Among 9 carbon-doped crystals that contain nitrogen, the target is a substitution energy of 2.737 eV to within 0.090 eV. Calculations use PET-OMat-S in UPET and treat one candidate at a time.

For each candidate, the change in volume per atom is known from earlier calculations:

| candidate | crystal structure | defect | change in volume (%) |
|---|---|---|---|
| GeSn2N4 | Pm | C-doped, cell of 28 atoms | −1.60 |
| MoN | P6_3/mmc | C-doped, cell of 32 atoms | 0.23 |
| ZrWN2 | P-6m2 | C-doped, cell of 32 atoms | 0.32 |
| ZrSi2Ge3N8 | R-3m | C-doped, cell of 28 atoms | 0.77 |
| ZrHfN2 | P-1 | C-doped, cell of 32 atoms | 0.51 |
| WMo3N4 | P-3m1 | C-doped, cell of 32 atoms | 0.19 |
| GaInN2 | P3m1 | C-doped, cell of 36 atoms | 0.59 |
| Ti2N | I4_1/amd | C-doped, cell of 30 atoms | 0.55 |
| CrMo7N8 | Cm | C-doped, cell of 32 atoms | 0.32 |

Earlier results for carbon-doped crystals that contain nitrogen show that those with a larger change in volume per atom mostly have a higher substitution energy. This guides the choice of candidates. First, C-doped ZrWN2 is calculated. Its substitution energy is 0.889 eV. Too low. Next is C-doped GaInN2, whose change in volume per atom is larger at 0.59 %. Result: 2.758 eV. This value matches the target of 2.737 eV within the tolerance, so the search ends with this crystal.